## The biaxial strain in the (010) plane at which SiGeSn2O8 (Cmm2) reaches a chosen density

We look for the biaxial strain in the (010) plane that brings the density of SiGeSn2O8 (Cmm2) to 5.924 g/cm³, allowing a deviation of 0.020 g/cm³. The runs are PBEsol calculations carried out in VASP. Calculations are available only at -1.5, 0, +1.5 and +3 %, so the answer has to be chosen from among these settings.

We begin at 0 % and obtain 6.208 g/cm³. The result up to now is too high. It is known that stretching a crystal usually lowers its density, so the setting should be changed in that sense, and we therefore try +3 %, obtaining 5.919 g/cm³. At +3 % we obtain 5.919 g/cm³, close enough to 5.924 g/cm³, so the search is complete after two runs. Interpolating between the runs, we estimate that a value of exactly 5.924 g/cm³ would lie at about +2.95 %.